BaCaZr2O6 (P4/mmm): which pressure gave the band gap we were after

The question was at which pressure the band gap of BaCaZr2O6 (P4/mmm) would reach 3.28 eV, within 0.01 eV, and we answered it with PBE calculations in VASP. Only the settings 0, 3, 6 and 12 GPa are admissible for the calculations.

To begin with we ran at 0 GPa, and the result was 3.21 eV. That first run, at the outermost setting, gave a value that was too low. Nothing lay past it, so we went the other way to 3 GPa, and the result was 3.25 eV.

From the last two runs, a linear estimate gave about 5.2 GPa. We could not run exactly there, so we took 6 GPa and got 3.28 eV. That landed within the tolerance, which ended the search.